Identifying a crystal with a required mean nearest-neighbour distance among crystals of space group Fd-3m

Which of 10 crystals of space group Fd-3m has a mean nearest-neighbour distance of 2.203 Å within 0.010 Å? To answer this, candidates were calculated one after another using PBE as implemented in VASP.

The mean atomic mass of each candidate is already known and is listed below.

| candidate | mean atomic mass (u) |
|---|---|
| CsW2S6 | 76.99 |
| NbVC2 | 41.97 |
| Co3N4 | 33.26 |
| Zn3S4 | 46.34 |
| Y2Zr2O7 | 42.93 |
| Ge2C | 52.42 |
| TaWC2 | 97.20 |
| FeNiO2 | 36.63 |
| Y2Hf2O7 | 58.80 |
| Y2Ti2O7 | 35.05 |

For crystals of space group Fd-3m, earlier calculations indicate that the mean nearest-neighbour distance is mostly larger where the mean atomic mass is higher. This relation informed the order in which candidates were examined.

The first candidate is Y2Ti2O7, for which the mean nearest-neighbour distance comes out at 2.034 Å. The result is under the target, so we moved to Ge2C, a crystal with a higher mean atomic mass (52.42 u). Its value is 2.202 Å. This crystal is therefore the one sought, and the search ends here.